Runs with PBEsol in VASP are used to determine the strain along [001] under uniaxial stress at which Fe3Co2Ni7 (Amm2) has a volume per atom of 10.657 Å³, within 0.007 Å³. Results can only be obtained for -1, 0, +1 and +2 %.

The first run, at 0 %, gives 10.573 Å³. At this stage the result is too low. It is known that stretching a crystal usually gives it more volume, so the search moved to +1 %, which gave 10.618 Å³. The last two runs, joined by a straight line, reach the target at approximately +1.9 %. The next run is therefore at +2 %, which gives 10.660 Å³. The result is within the tolerance, and no further runs are needed.

The runs discussed, in the order in which they were done:

\begin{tabular}{lr}
\hline
strain (\%) & volume per atom (Å³) \\
\hline
0 & 10.573 \\
1 & 10.618 \\
2 & 10.660 \\
\hline
\end{tabular}